## Which biaxial strain in the (100) plane brings ZnCdO2 (P4/mmm) to the wanted density?

We calculate the density of ZnCdO2 (P4/mmm) with PBEsol in the unnamed plane-wave code at several values of the biaxial strain in the (100) plane, and stop when it reaches 7.487 g/cm³ within 0.010 g/cm³. We restrict the search to 0, +1.2, +2.4 and +3.6 %, since the setup allows runs at these settings only.

We begin with a run at 0 %, which gives 7.579 g/cm³.

The current value is too high, and stretching a crystal usually lowers its density. The next run therefore uses +1.2 % and returns 7.492 g/cm³. That meets the tolerance, and the search for 7.487 g/cm³ ends here.